To find the biaxial strain in the (0001) plane at which the volume per atom of Si3Ge3N8 (P-6) comes to 11.46 Å³ (within 0.03 Å³), I ran PBE calculations in VASP. Runs were only possible at -1.5, -0.75, 0, +0.75 and +1.5 %, so the answer is limited to those points.

A first run at 0 % yields 11.60 Å³. The value so far is too high. Since stretching a crystal usually gives it more volume, the next setting to try is −1.5 %, which gave 11.33 Å³. A straight line through the last two runs reaches the target at about −0.78 %. The nearest available setting is −0.75 %, which gives 11.46 Å³. Close enough: the result is within tolerance, and three runs were needed in total.